Setting the formation energy of NbCu3S4 (P-43m) by adjusting the share of S replaced by Se

Target: a formation energy of -0.59 eV/atom for NbCu3S4 (P-43m), within 0.01 eV/atom. The share of S replaced by Se is varied in SevenNet-l3i5 runs with SevenNet. Runs are possible only at 0, 25, 75 and 100 %.

The first run, at 75 %, gives -0.55 eV/atom.

This is above the target. With a single run the direction is unclear, so 25 % is tried next: -0.59 eV/atom. This is within tolerance of the target, so the search ends.